Among 10 films that contain oxygen, we seek one with an ionisation energy of 5.2 eV within 0.1 eV. The calculations use PW91 as implemented in GPAW, one candidate at a time. The geometries come from an earlier relaxation with PBEsol.

For each candidate, the band gap is known from previous calculations. These values are shown below.

```
candidate,crystal structure,film,band gap (eV)
SnSiO4(010),Cmmm,9.7 Å,1.2
AlGaO3(11-20),R-3,9.8 Å,2.3
Ti4SO7(100),–,"12 Å, S at the surface",1.4
TaGaO4(110),I4_1/amd,9.1 Å,3.4
SiO2(0001),P3_221,12.7 Å,3.9
Te3Se2O10(001),–,"9 Å, Se at the surface",2.4
ZnO(001),rock salt,19.2 Å,0.9
GaPO4(100),I-4,7.4 Å,3.2
Be3Te2O(110),–,"12 Å, O at the surface",0.7
LiNbO3(0001),R-3,18.9 Å,3.8
```

Earlier results for films that contain oxygen show that a larger band gap mostly goes with a higher ionisation energy. This trend guides the choice of candidates.

The first candidate is SnSiO4(010). Its ionisation energy comes out as 6.9 eV. This exceeds the target. The next candidate has a smaller band gap. We choose Be3Te2O(110), with 0.7 eV, which yields 4.6 eV. Fitting a straight line to the last two results gives a band gap of about 0.8 eV. Of the candidates left, ZnO(001) lies closest with 0.9 eV. The calculation returns 5.2 eV. The search is complete after three runs, as this crystal meets the target within the tolerance.